The aim here is to find the pressure at which AlGa3O6 (Cm) has a lattice parameter a of 12.24 Å, to within 0.02 Å, using PBE in VASP 6.6.1. Runs can be carried out at 0, 2.5, 5, 7.5 and 10 GPa but not in between or beyond these settings.

A first calculation at 0 GPa yields 12.31 Å. So far the value is too high. Since pressure usually shortens the lattice parameters, the next run moves to the side that this points to, with 2.5 GPa, and gives 12.23 Å. This meets the tolerance, and the search ends here, having taken two runs in total. An interpolation between the runs places the exact value of 12.24 Å at roughly 2.19 GPa.